# A target formation energy among crystals that contain gallium

The task: find one of 11 crystals that contain gallium whose formation energy is -2.430 eV/atom, within 0.090 eV/atom. We calculate candidates one by one with PBE in Quantum ESPRESSO.

The table below shows the volume per atom for each candidate, taken from earlier calculations.

| candidate | structure | volume per atom (Å³) |
|---|---|---|
| LuGa2InO6 | Cm | 12.3 |
| AlGa3Sb2P2 | Amm2 | 25.1 |
| GaPb4 | I4/mmm | 29.4 |
| Sc4GaInN6 | Pmmm | 11.5 |
| HfTa2NbGa2Co6 | P3m1 | 13.5 |
| Al2Ga2InP5 | Cm | 21.8 |
| GaBi | CsCl type | 26.0 |
| Ga3In3As2N4 | P3m1 | 17.6 |
| YScGa4N6 | Cm | 13.1 |
| Ga3InSbAs3 | Amm2 | 26.8 |
| NaGaSi2O6 | C2/c | 10.9 |

Earlier results for crystals that contain gallium show that those with a larger volume per atom mostly have a higher formation energy. We use this to guide the choice.

First we calculate Al2Ga2InP5. We get -0.464 eV/atom.

Too high. NaGaSi2O6 has a smaller volume per atom, 10.9 Å³. Its result is -2.432 eV/atom.

So this crystal is the one we want. The search ends.